# Strain normal to the plane of Bi (Cmce) as a function of biaxial strain in the (001) plane

The question is at which biaxial strain in the (001) plane the strain normal to the plane of Bi (Cmce) reaches -1.146 %, within 0.100 %. I answered it with PBEsol calculations in VASP 6.6.1. I can only run it at -1.6, -0.8, +0.8 and +1.6 %.

The first run, at -0.8 %, gives 0.753 %. Right now the value is too high. Since a crystal that is stretched in a plane usually gets thinner across it, I moved to +0.8 %. The value there is -0.595 %. Drawing a straight line through the last two points puts the target near +1.45 %. The nearest setting I can use is +1.6 %. It gives -1.090 %. That result meets the target within the tolerance. No further runs are needed.